# Tuning the mean nearest-neighbour distance of ZnO (single layer) by biaxial strain in its plane

Calculations with MACE-MPA-0, done in MACE, are used to find the biaxial strain in its plane at which the mean nearest-neighbour distance of ZnO (single layer) comes to 2.051 Å, within a tolerance of 0.003 Å. For reference, the available settings are 0, +0.75, +1.5 and +3 %, and no others.

The search starts at 0 %, with a result of 2.028 Å.

So far the result is too low, and stretching a crystal usually moves its atoms apart. The search therefore continues with +1.5 %, and the value becomes 2.058 Å.

Since the runs at 0 % and +1.5 % bracket the target, we try +0.75 %, which lies between them. The result is 2.043 Å.

The search ends without a match. The target of 2.051 Å lies between the results for +0.75 % and +1.5 %, two neighbouring settings, but neither is within the tolerance. The closest is +1.5 %, with 2.058 Å. A straight line between the two results reaches the target at about +1.15 %.